## Finding a crystal of the right ionisation energy among films with (110) faces

We search 16 films with (110) faces for an ionisation energy of 3.965 eV, within 0.200 eV, calculating one candidate at a time with r2SCAN+D3(BJ)-ATM in the unnamed code.

We begin from the band gaps obtained in earlier calculations, shown for each candidate in the table that follows.

| candidate | crystal structure | film | band gap (eV) |
|---|---|---|---|
| CdGeAs2(110) | I-42d | 16.8 Å | 0.809 |
| MoO2(110) | fluorite | 8.7 Å | 0.811 |
| GeO2(110) | rutile | 15.7 Å | 2.226 |
| ScAlN2(110) | P4/mmm | 19.3 Å | 1.406 |
| Bi2SeO6(110) | Ccce | 5.3 Å | 3.516 |
| Sc3InN4(110) | P4/mmm | 6.8 Å | 1.599 |
| CuBSe2(110) | I-42d | 9.3 Å | 1.343 |
| ThCl4(110) | I4_1/amd | 17.9 Å | 4.104 |
| SnO2(110) | Pbcn | 7.3 Å | 2.024 |
| HC2N3(110) | Cmc2_1 | 3.9 Å | 2.890 |
| K2O(110) | antifluorite | 9.0 Å | 1.412 |
| ThSiO4(110) | I4_1/amd | 12.6 Å | 4.795 |
| InAgSe2(110) | I-42d | 6.4 Å | 1.751 |
| YSc4InN6(110) | – | 9 Å, In at the surface | 0.872 |
| Rb2Se(110) | antifluorite | 17.2 Å | 2.011 |
| ZrO2(110) | P2_1/c | 7.3 Å | 4.286 |

Earlier results for films with (110) faces show that those with a larger band gap mostly have a higher ionisation energy, and we use this to guide the choice of the next candidate. We start with ScAlN2(110) and obtain an ionisation energy of 3.733 eV. That is too low, so the next candidate should have a larger band gap: Sc3InN4(110), with 1.599 eV, which gives 4.021 eV. We have therefore found the crystal in question and can stop here.